Here the task is to find the biaxial strain in the (001) plane that brings the strain normal to the plane of SiO2 (C2) to 1.460 %, with a tolerance of 0.200 %. The runs are done with PBE in VASP. Keep in mind that the only settings I am able to compute are -2, -1, +1 and +2 %.

Starting at -1 %, I find 0.765 %. The current result is too low. I use the fact that a crystal that is stretched in a plane usually gets thinner across it, so -2 % is the natural next step. It gives 1.509 %.

That is within the tolerance, so I stop here. An interpolation between the runs puts the exact value of 1.460 % at about -1.93 %.